Picking one of the silver-doped crystals by its change in volume per atom

The question: which of 10 silver-doped crystals has a change in volume per atom of 1.30 %, within 0.10 %? The change in volume per atom is calculated with PBEsol in VASP 6.6.1, one candidate at a time.

The following table lists the distance to the site's neighbours of the candidates. All values come from earlier calculations.

```
candidate  crystal structure                                                               defect  mean distance to neighbours (Å)
Mg3Bi2                 P-3m1                                           Ag-doped, cell of 30 atoms                             3.12
SnSiO4                  Cmmm                                           Ag-doped, cell of 24 atoms                             2.07
PaIr3                 P4/mmm  Ag-doped, +2.4% biaxial strain in the (001) plane, cell of 32 atoms                             2.91
MgZnSe2                I-42d                                           Ag-doped, cell of 32 atoms                             2.58
LiMg7                  P-6m2                                           Ag-doped, cell of 24 atoms                             3.06
Ti2Cu                 I4/mmm                                           Ag-doped, cell of 27 atoms                             2.78
Y2MgC2                 P-6m2                                           Ag-doped, cell of 35 atoms                             2.16
PdSi                    Pnma                                           Ag-doped, cell of 32 atoms                             2.69
LiYCu4                 F-43m                                           Ag-doped, cell of 24 atoms                             2.58
ZnSnN2                   R3m                                           Ag-doped, cell of 28 atoms                             2.23
```

The trend holds within silver-doped crystals. Earlier results link a larger distance to the site's neighbours to a smaller change in volume per atom in most cases. So the distance to the site's neighbours guides the choice.

The search begins with Ag-doped Mg3Bi2, which gives -0.56 %. The last result is too low. So the next candidate has a smaller distance to the site's neighbours: Ag-doped Ti2Cu, at 2.78 Å. It gives 1.42 %. We are above the target. We pick a crystal with a larger distance to the site's neighbours. That is Ag-doped PaIr3, with 2.91 Å, and it gives -0.01 %. The search ends here without a match. From the results so far and the rule that guided the search, the wanted crystal should have a distance to the site's neighbours between 2.78 Å and 2.91 Å. None of the untried candidates has a distance to the site's neighbours in that range. The closest result was that of Ag-doped Ti2Cu, at 1.42 %.